For GeSn (zinc blende), we search for the thickness of a hydrogen-capped film with (110) faces that gives a band gap of 0.9 eV within 0.1 eV. The calculations use PBE in GPAW 26.7.0. Only the settings 4.4, 6.6, 8.8 and 11 Å are open to calculation.

The search begins at 8.8 Å, where the result is 0.6 eV. The result falls short of the target, but one run alone does not indicate the direction. A second run at 11 Å gives 0.3 eV. The result moves away from the target. A run on the other side, at 6.6 Å, gives 0.9 eV. This lies within the tolerance of the target, so the search ends.

The table below lists every run described above in the order in which it was made.

| thickness (Å) | band gap (eV) |
|---|---|
| 8.8 | 0.6 |
| 11 | 0.3 |
| 6.6 | 0.9 |